Objective: find the biaxial strain in the plane normal to [001] at which the volume per atom of Ge (diamond) reaches 23.94 Å³ within 0.05 Å³. Each run is a PBE calculation in the unnamed code. Runs are available only at the following settings: -0.5, 0, +1, +1.5, +2 and +3 %.

The initial calculation at +3 % yields 24.82 Å³. As stretching a crystal usually gives it more volume, a value that is too high indicates on which side to continue. The next run uses +1 % and yields 24.21 Å³. From a linear estimate the target lies at about +0.11 %. At 0 %, the nearest available setting, the value is 23.91 Å³. The search is terminated: the tolerance is satisfied after three runs.